Dependence of the density of Fe3CoNiPt (P3m1) on biaxial strain in the (0001) plane

The aim is to find the biaxial strain in the (0001) plane at which the density of Fe3CoNiPt (P3m1) reaches 11.886 g/cm³, within 0.020 g/cm³. This is determined with LDA calculations in the unnamed code. Runs are available at -2.25, -1.5, -0.75 and 0 % and at no intermediate or further settings.

The run at 0 % is the first and gives 11.759 g/cm³. The result so far is too low. Since stretching a crystal usually lowers its density, the next run used −1.5 %, which gave 12.014 g/cm³. A straight line through the last two runs reaches the target at about −0.75 %. The nearest available setting is −0.75 %, which gives 11.886 g/cm³. This meets the target within the tolerance. The search stops here, with three runs made in total.